Finding the strain along [1-100] under uniaxial stress at which Ga3Sb2As (P3m1) reaches a wanted density

Using VASP 6.6.1 with PBEsol, we search for the strain along [1-100] under uniaxial stress at which the density of Ga3Sb2As (P3m1) equals 5.42 g/cm³, allowing 0.01 g/cm³. Runs can be performed at 0, +1.2, +2.4 and +3.6 %, but not at any intermediate setting.

Starting at +1.2 %, we obtain 5.46 g/cm³.

Because stretching a crystal usually lowers its density, a value that is too high points toward +2.4 %. That run gives 5.42 g/cm³. That result meets the target of 5.42 g/cm³ within the tolerance, and we stop after two runs.